**Search over thickness of a film with (010) faces for a wanted density of states near the Fermi level of PtSi (Pnma)**

This workflow looks for the thickness of a film with (010) faces that brings the density of states near the Fermi level of PtSi (Pnma) to 0.614 states/eV per atom, allowing a deviation of 0.010 states/eV per atom, and answers the question with PBE calculations in GPAW. Calculations are limited to a fixed set of settings, namely 3.6, 5.5, 7.3 and 9.1 Å.

Starting at 5.5 Å, the workflow obtains 0.403 states/eV per atom. The value lies below the target. Since one run alone does not reveal the direction, a second run is made at 7.3 Å, which gives 0.385 states/eV per atom. Since the last change moved the value away from the target, the setting is taken to the other side, to 3.6 Å. The result there is 0.614 states/eV per atom. This meets the target within the allowed tolerance, and the search ends with three runs in total.